Tuning the density of BaSrTi2O6 (Amm2) by pressure

The density of BaSrTi2O6 (Amm2) should come to 5.860 g/cm³, within 0.010 g/cm³. The pressure that achieves this is sought with PBEsol in VASP. The available settings are 0, 2, 4, 6 and 8 GPa, and nothing in between can be run.

A first calculation at 0 GPa returns 5.651 g/cm³.

So far the result is too low, and pressure raises the density. That points to 4 GPa, which gives 5.796 g/cm³.

The last two results, joined by a straight line, point to about 5.8 GPa. At 6 GPa, the closest setting, the value is 5.860 g/cm³.

That is within the tolerance of the target, so the search ends.